# NbCrSe2S2 (P2/m): strain along [010] under uniaxial stress required for a given maximum atomic spin moment

The aim was to find the strain along [010] under uniaxial stress at which the maximum atomic spin moment of NbCrSe2S2 (P2/m) reached 2.434 μB, within 0.006 μB. This was determined by calculations with rev-vdW-DF2 in VASP. Calculations could be carried out only at -2.4, -1.2, 0, +1.2 and +2.4 %.

The search began at 0 %, where the calculation gave 2.397 μB. The result was too low, and by itself it could not show the direction to take. A run at +2.4 % followed and gave 2.462 μB.

The straight line through the two most recent results crossed the target near +1.4 %. At +1.2 %, the nearest available setting, the result was 2.430 μB. At +1.2 % the value of 2.430 μB met the target, and the search ended after three runs.